The target is a density of 6.776 g/cm³ for La2Ga5In5Co (I-4m2), with a tolerance of 0.008 g/cm³, and the setting to be varied is the biaxial strain in the (100) plane. The calculations are done with PET-OMat-S in UPET. It should be kept in mind that the runs are restricted to the settings -1, -0.5, 0, +0.5 and +1 %.

As a starting point, a run at 0 % yields 6.741 g/cm³. Stretching a crystal usually lowers its density, as is known from physics. With the current value too low, this fixes the side on which the next setting lies, and −1 % was therefore run. Its result was 6.814 g/cm³. A linear estimate from the last two points puts the target at roughly −0.48 %. The next run is therefore made at −0.5 %, the nearest available setting, and gives 6.776 g/cm³. This is within the tolerance, and the search ends here after three runs.